Screening crystals of space group P2_1/c that contain oxygen for band gap

Calculations with PBE in GPAW 26.7.0, done one candidate at a time, are used to find which of 10 crystals of space group P2_1/c that contain oxygen has a band gap of 2.25 eV within 0.10 eV. Below, the volume per atom of each candidate is given as found in earlier calculations.

| candidate | volume per atom (Å³) |
|---|---|
| VO2 | 9.44 |
| Sr2ZnWO6 | 12.90 |
| NbWO4 | 10.66 |
| HfSiO4 | 10.32 |
| GeSe2O6 | 14.82 |
| ScNbO4 | 11.12 |
| NbInO4 | 11.66 |
| NbVO4 | 10.22 |
| ZrSnO4 | 11.64 |
| ZrO2 | 11.92 |

Within crystals of space group P2_1/c that contain oxygen, earlier results link a larger volume per atom to a larger band gap in most cases, which guides the choice of candidates.

For NbInO4, the first candidate, the calculation gives 2.37 eV.

Since the result exceeds the target, ZrSnO4 follows, its volume per atom being smaller at 11.64 Å³. The result is 2.79 eV.

Against expectation, the result for ZrSnO4 moves away from the target, so volume per atom is not the only influence. Since the result exceeds the target, ScNbO4 follows, its volume per atom being smaller at 11.12 Å³. The result is 2.26 eV.

This is the crystal the search was looking for, found after three runs.